## Density of states near the Fermi level across crystals with the cubic perovskite structure: progress toward a match

Which of 11 crystals with the cubic perovskite structure has a density of states near the Fermi level of 0.58 states/eV per atom, within 0.03 states/eV per atom? To answer this, we calculated the density of states near the Fermi level of the candidates one at a time, with MS2 in VASP 6.6.1.

Earlier calculations have already given the mean nearest-neighbour distance for every candidate, and these values are collected in the following table.

```
candidate  mean nearest-neighbour distance (Å)
SrRuS3                                  2.5606
AlInO3                                  1.9831
BaCrO3                                  2.1155
SrRuSe3                                 2.6692
SrRuO3                                  2.1370
BaWO3                                   2.1840
BaPbO3                                  2.3311
BaMoO3                                  2.1848
YAlRh3                                  2.4186
YGaRh3                                  2.4400
BaNbO3                                  2.2305
```

Within crystals with the cubic perovskite structure, earlier results show the mean nearest-neighbour distance and the density of states near the Fermi level rising together for the most part, with a larger mean nearest-neighbour distance mostly meaning a higher density of states near the Fermi level, and this informed the order of the search.

The first candidate was BaPbO3, whose density of states near the Fermi level came out as 0.16 states/eV per atom. The result was too low. We therefore chose a candidate with a larger mean nearest-neighbour distance, SrRuS3 with 2.5606 Å, and obtained 0.58 states/eV per atom. This is the crystal that was sought, so the search ended here after two runs.